At which biaxial strain in the (100) plane does the density of FeNiO2 (C2/m) reach 6.30 g/cm³, to within 0.01 g/cm³? Calculations with PBE in GPAW can answer that. Not every setting is open to calculation. Runs can be carried out at -1, 0, +1 and +2 % only.

To begin with, a calculation at 0 % yields 6.34 g/cm³. The result so far is too high, and physics points the way: stretching a crystal usually lowers its density. Moving accordingly to +2 % gives 6.25 g/cm³.

Drawing a straight line through the last two results points to roughly +0.9 %. The closest setting on offer, +1 %, yields 6.30 g/cm³. This lands close enough to the target of 6.30 g/cm³, and the search stops there.